Which of 9 crystals of three elements has a maximum zone-centre phonon frequency without LO shift of 353.63 cm⁻¹, within 20.00 cm⁻¹? We calculate the maximum zone-centre phonon frequency without LO shift one candidate at a time with PW91 in SIESTA 5.4.2.

The candidates and their known mean atomic masses:

```
candidate  structure  mean atomic mass (u)
YSc2N3         P-3m1                 36.81
MgSiN2           R3m                 20.10
TiAl2Ag       P4/mmm                 52.43
HgCdTe2         P3m1                142.05
ZnHgS2          P3m1                 82.52
AlInO3          R-3c                 37.96
Li2CuO2         Immm                 21.88
ScInO3      P6_3/mmc                 41.55
Ti2N2O        Cmc2_1                 27.95
```

To choose candidates, we use a trend from earlier results: among crystals of three elements, a higher mean atomic mass mostly comes with a lower maximum zone-centre phonon frequency without LO shift. We start with Li2CuO2, which gives 627.82 cm⁻¹. We need a higher mean atomic mass and take TiAl2Ag, with 52.43 u. It returns 324.87 cm⁻¹. A straight line through the last two results places the target at a mean atomic mass of about 49.53 u. Among the remaining candidates, ScInO3 comes nearest, with 41.55 u, and gives 627.44 cm⁻¹. The results so far and the search rule put the mean atomic mass of the wanted crystal between 41.55 u and 52.43 u. No untried candidate falls in that range, so the search ends without a match. The closest result belongs to TiAl2Ag, with 324.87 cm⁻¹.